**Tuning of the mean nearest-neighbour distance of WMoN2 (P3m1) by biaxial strain in the (10-10) plane**

For WMoN2 (P3m1), the biaxial strain in the (10-10) plane giving a mean nearest-neighbour distance of 2.129 Å within 0.001 Å is located with PBEsol calculations in VASP. Runs are restricted to -1.5, -1, -0.5 and 0 %, and no other settings can be used.

Starting at 0 %, the result is 2.147 Å. It is known that stretching a crystal usually moves its atoms apart. With the current value too high, -0.5 % was therefore chosen next, and 2.141 Å was obtained.

Linear estimation from the last two runs gives about -1.50 %. The run is made at -1.5 %, the closest available, with the result 2.129 Å. The target of 2.129 Å is thus met within the tolerance, and the search is concluded after three runs.